Target: a volume per atom of 15.02 Å³ for OsP2 (Pnnm), within 0.01 Å³. Parameter: strain along [010] under uniaxial stress. Method: PBE in the unnamed plane-wave code. Runs are limited to -0.8, 0, +0.8 and +1.6 %.

The first run, at 0 %, gives 14.95 Å³. The last value is too low. Because stretching a crystal usually gives it more volume, the search moves to +1.6 %. The result there is 15.11 Å³. A straight line through the last two points meets the target at about +0.70 %, so the next run is at +0.8 %, the nearest available setting. It gives 15.03 Å³. This meets the target of 15.02 Å³ within the tolerance, and the search stops here.